## Searching crystals that contain platinum for a target density

Using PBE in VASP 6.6.1, we calculate the density of 10 crystals that contain platinum one after another until one reaches 12.833 g/cm³ within 0.400 g/cm³. Each candidate's mean atomic mass, known in advance, appears in the table below.

```json
[
  {"candidate": "Ti2PtTe2", "structure": "P6mm", "mean atomic mass (u)": 109},
  {"candidate": "Pd3PtSe8", "structure": "P-1", "mean atomic mass (u)": 96},
  {"candidate": "PtIr2", "structure": "rutile", "mean atomic mass (u)": 193},
  {"candidate": "NiPt5", "structure": "P4/mmm", "mean atomic mass (u)": 172},
  {"candidate": "Pt2SnSe3", "structure": "R-3m", "mean atomic mass (u)": 124},
  {"candidate": "PdPt2S6", "structure": "P-31m", "mean atomic mass (u)": 77},
  {"candidate": "Pt9Ge8", "structure": "P1", "mean atomic mass (u)": 137},
  {"candidate": "Pt3P2", "structure": "P-3m1", "mean atomic mass (u)": 129},
  {"candidate": "Pt2As", "structure": "Pnnm", "mean atomic mass (u)": 155},
  {"candidate": "K2PtO2", "structure": "P-3m1", "mean atomic mass (u)": 61}
]
```

For crystals that contain platinum, earlier results link a higher mean atomic mass to a higher density in most cases, which directs the search.

1. The search begins with Pt2SnSe3, which yields 10.092 g/cm³.
2. To bring the value up, we select Pt9Ge8, whose mean atomic mass of 137 u is higher, and obtain 12.746 g/cm³.

This crystal therefore matches the target of 12.833 g/cm³, and the search stops after two runs.